The task was to find the share of P replaced by As at which the volume per atom of La2Be3P4 (P-6m2) reached 22.864 Å³, within 0.100 Å³. This was determined with PBE calculations in GPAW 26.7.0. The calculations could be set up at 0, 25, 50, 75 and 100 % and at no other settings.

A first calculation at 75 % returned 23.911 Å³. Too high. A further run at 50 % was made to establish the direction and returned 23.340 Å³. A straight line through the last two runs reached the target at about 29 %. The nearest available setting was 25 %, which gave 22.812 Å³. This satisfied the target value, 22.864 Å³, within the tolerance. The search was stopped after three runs.